We want to know at which strain along [111] under uniaxial stress the volume per atom of CaIn (CsCl type) comes to 28.162 Å³, give or take 0.040 Å³. The calculations were done with r2SCAN in VASP. I should say that runs are possible at -2, -1, 0, +1 and +2 % and at nothing in between.

The first setting tried was 0 %, and it gave 28.469 Å³. Up to now the value is too high. It is known that stretching a crystal usually gives it more volume. Following that, the search moves on to −1 %, where the result is 28.253 Å³. The direction was right, but the step was too small. The next run, at −2 %, gave 28.035 Å³. −2 % and −1 % are neighbouring settings, and the target of 28.162 Å³ lies between their results, but neither comes within the tolerance. The closer of the two is −1 %, at 28.253 Å³. A straight line between the two results would reach 28.162 Å³ at about −1.4 %.